# In search of the right biaxial strain in the (0001) plane: the mean nearest-neighbour distance of La2Te2S (R-3m)

For La2Te2S (R-3m), I searched for the biaxial strain in the (0001) plane that sets its mean nearest-neighbour distance to 3.081 Å, within 0.001 Å, using MACE-MPA-0+D3(BJ) in MACE. The settings available to me were limited to -3, -1.5, 0, +1.5 and +3 %.

My first run, at 0 %, gives 3.074 Å.
So far the value was too low. It is well established that stretching a crystal usually moves its atoms apart, so the next setting to try was +3 %, and it gave 3.081 Å.
Since this is within the tolerance, there was no need for another run.